Finding the share of Se replaced by S that gives As2Se3 (single layer) a chosen ionisation energy

In this search, the setting that changes is the share of Se replaced by S, and the goal is an ionisation energy of 5.581 eV for As2Se3 (single layer), within 0.030 eV. All runs use PBE in GPAW. Only the following settings can be computed: 0, 33.3, 83.3 and 100 %.

We begin at 0 %, which gives 5.486 eV. The first run already used a setting at one end of the available range, and its result came out too low. That leaves only settings on one side to try, so the next run uses 83.3 %. It gives 5.907 eV. A straight line through the last two runs reaches the target at about 19 %. The nearest available setting is 33.3 %, which gives 5.599 eV. This result is within the tolerance, which brings the search to an end.